We have been determining, by calculation with PBE in VASP 6.6.1, which biaxial strain in the (010) plane gives WMo7N8 (Cm) a density of 10.04 g/cm³ to within 0.04 g/cm³. Our runs are restricted to -3, -1.5, 0, +1.5 and +3 %, which means any answer must come from among these points.

Our starting point was -3 %, where the calculation gave 10.21 g/cm³. Since stretching a crystal usually lowers its density, and the value found so far was too high, the search shifted to -1.5 %, where the result was 10.06 g/cm³. Since this is within the tolerance, the search was complete.